### Selecting the pressure for a given density in Si3Ge3N8 (Cc)

At which pressure does the density of Si3Ge3N8 (Cc) come to 4.43 g/cm³, within a tolerance of 0.02 g/cm³? Calculations with r2SCAN, carried out in VASP, are used to answer this. Runs were possible at 0, 5, 10 and 20 GPa only, and the discussion below is confined to these settings.

At 0 GPa, the initial calculation yields a value of 4.32 g/cm³. At 10 GPa, the calculation gives 4.51 g/cm³. This setting was selected because the preceding value was too low and because pressure raises the density. Drawing a straight line through the two most recent results, the target would be met at approximately 5.8 GPa. The calculation is therefore made at 5 GPa, the nearest available setting, and gives 4.42 g/cm³. The deviation from the target is within the tolerance. The search is accordingly complete after three runs.